In this example, the question is at which pressure the mean nearest-neighbour distance of PbZrO3 (cubic perovskite) reaches 2.256 Å, within 0.002 Å. To answer it, we run calculations with PET-OMat-S in UPET. In this tutorial, the only settings we can run are 0, 2, 4, 6 and 8 GPa.

To begin, a run at 0 GPa yields 2.267 Å. So far the value is too high. Since pressure usually brings the atoms closer together, the next setting should lie on the side this points to, so we try 4 GPa. It gives 2.248 Å.

Next, we draw a straight line through the last two points. It meets the target near 2.3 GPa, so we run at 2 GPa, the closest setting, and get 2.257 Å. That is within the tolerance of the target, so the search is finished.